The task is to find the share of Te replaced by S at which the mean nearest-neighbour distance of ZnHgTeSe (P3m1) reaches 2.488 Å, to within 0.005 Å. Calculations with PBE in the unnamed code are used to answer it. Calculations can only be run at the following settings: 0, 33.3, 66.7 and 100 %.

A first calculation at 0 % yields 2.591 Å. Because the first setting was at the edge of the range and its value was too high, the remaining settings all lie in one direction. 33.3 % follows and returns 2.539 Å. A straight line through the last two runs reaches the target at about 66 %. The nearest available setting is 66.7 %, which gives 2.514 Å. Moving the right way, but not far enough: the search continued to 100 %, giving 2.486 Å. That lies within tolerance, and no further runs are needed.